Biaxial strain in its plane and the mean nearest-neighbour distance of PtSnS4 (single layer)

Target: a mean nearest-neighbour distance of 2.4305 Å within 0.0010 Å for PtSnS4 (single layer). Variable: biaxial strain in its plane. Calculations: PBEsol, CP2K. Given: calculations can be carried out at -1, 0, +1 and +2 % and at no intermediate or further setting.

Starting at 0 %: 2.4281 Å.

The value is too low. Given that stretching a crystal usually moves its atoms apart, the appropriate next setting is +2 %. The run with +2 % gives 2.4405 Å.

Since the target falls between the results at 0 % and +2 %, the next run is at +1 %, which lies between them. Result: 2.4346 Å.

No setting meets the target. The neighbouring settings 0 % and +1 % give results on either side of 2.4305 Å, but neither lies within the tolerance. The closer is 0 %, with 2.4281 Å. Linear interpolation between the two results reaches the target at about +0.4 %.